**Which biaxial strain in the (11-20) plane gives the minimum direct gap we want for GaInAs2 (P3m1)**

The question for this entry: at which biaxial strain in the (11-20) plane does the minimum direct gap of GaInAs2 (P3m1) reach 0.300 eV, within 0.010 eV? We answer it with HSE06 calculations in VASP. Keep in mind that the geometries were taken from an r2SCAN relaxation done beforehand. The setup allows runs at -0.75, 0, +0.75 and +1.5 % and at nothing in between.

At 0 % the result is 0.415 eV. Above target. To learn which way the value moves, we run at +1.5 % as well and obtain 0.182 eV. A linear estimate from the last two runs points to about +0.74 %. We run at the closest available setting, +0.75 %, and get 0.299 eV. That is within the tolerance, so the search ends here.

The runs described above are listed below in the order in which they were made.

```
strain (%)  minimum direct gap (eV)
0                             0.415
1.5                           0.182
0.75                          0.299
```